We search 8 films that contain tin for a surface energy of 1.329 J/m², within 0.050 J/m², using SevenNet-0 calculations in SevenNet 0.13.0, one candidate after another. Before starting, look at the mean nearest-neighbour distance of the candidates, which earlier calculations provide:

| candidate | crystal structure | film | mean nearest-neighbour distance (Å) |
|---|---|---|---|
| HfSnO4(100) | C2/m | 10.5 Å | 2.0649 |
| Si4Ge6SnPb(010) | Cm | 6.1 Å | 2.4530 |
| SnPb4Se3S2(11-20) | R-3m | 8.5 Å | 2.7755 |
| Cu3Sn(0001) | P6_3/mmc | 8.6 Å | 2.6420 |
| SnPbSe2(100) | P4/nmm | 8.7 Å | 2.8331 |
| Sn3N4(0001) | P6_3/m | 5.2 Å | 2.0392 |
| ScCoSn(110) | Fmmm | 6.8 Å | 2.5765 |
| SnPb2SeS2(010) | Cm | 8.5 Å | 2.7270 |

For films that contain tin, the mean nearest-neighbour distance and the surface energy mostly move in opposite directions in earlier results, with a larger mean nearest-neighbour distance going with a lower surface energy. The choice below follows this.

1. The search begins with SnPbSe2(100), whose surface energy is 0.179 J/m².
2. Since the result is too low, we pick a crystal with a smaller mean nearest-neighbour distance, namely HfSnO4(100) (2.0649 Å), and get 1.165 J/m².
3. With the value below the target, Sn3N4(0001) is chosen for its smaller mean nearest-neighbour distance of 2.0392 Å. It yields 1.433 J/m².

The search ends here with no crystal found. The results and the guiding rule indicate that reaching the target of 1.329 J/m² would need a mean nearest-neighbour distance between 2.0392 Å and 2.0649 Å. None of the remaining candidates has a mean nearest-neighbour distance in that interval. Closest was Sn3N4(0001), at 1.433 J/m².